This search uses r2SCAN in VASP to find out at which pressure the mean nearest-neighbour distance of Ti3Al2Mo3C4 (P-3m1) comes to 2.2051 Å, within 0.0020 Å. The available settings are limited to 0, 4, 8 and 12 GPa.

We start at 0 GPa, which gives 2.2232 Å. So far the result is too high, and pressure usually brings the atoms closer together. That points to 4 GPa, and the run there gives 2.2116 Å. Using a straight line through the two latest runs, the estimate is about 6.2 GPa. The nearest setting available is 8 GPa. Result: 2.2010 Å. Between 4 GPa and 8 GPa, two adjacent settings, the result passes 2.2051 Å, yet neither one lands within tolerance. The nearest is 8 GPa, giving 2.2010 Å. A linear estimate places the crossing near 6.5 GPa.

All of the runs above appear in the following table, in order of execution.

| pressure (GPa) | mean nearest-neighbour distance (Å) |
|---|---|
| 0 | 2.2232 |
| 4 | 2.2116 |
| 8 | 2.2010 |